**Searching crystals of four elements for a chosen elastic constant C33**

Using UPET 0.3.1 with PET-OMat-S, the elastic constant C33 is calculated for one candidate at a time, to find which of 14 crystals of four elements has a value of 70.40 GPa, within 9.00 GPa.

For each candidate, the mean nearest-neighbour distance has been calculated before, and the values are given in the table below.

```
candidate	structure	mean nearest-neighbour distance (Å)
Be2HgTe2S	P3m1	2.36
ZnCd5Se3S3	P3m1	2.56
CrCd2Pt2Ru	R3m	2.66
Ca2AlCd2As	P-6	2.92
Mn2In2N3Cl3	P-6m2	2.22
Zn2AlAgTe4	I-42m	2.68
MnGa2GeO6	P-6m2	1.93
LiY3Cd2Pd2	R-3m	2.89
Cs3NbAl2Ge3	P-62m	3.03
InNiAuSn	P3m1	2.65
MnCrIr6Si8	R3	2.34
Co2Ni6Si3Ge	P3m1	2.33
Ge2SnTe2Se	P3m1	2.85
In2NiSnO6	P-6m2	2.04
```

Among crystals of four elements, the elastic constant C33 has mostly been found to decrease as the mean nearest-neighbour distance becomes larger in earlier results, so this helped decide which candidate to try next. For the first candidate, InNiAuSn, the calculated elastic constant C33 is 168.56 GPa. The value is too high. The next choice is therefore Cs3NbAl2Ge3, which has a larger mean nearest-neighbour distance of 3.03 Å, and its result is 37.33 GPa. A linear estimate points to a mean nearest-neighbour distance of about 2.93 Å. Among the remaining crystals, Ca2AlCd2As is closest (2.92 Å). For it, 67.82 GPa is found. With this value inside the tolerance, this crystal is the one that was looked for.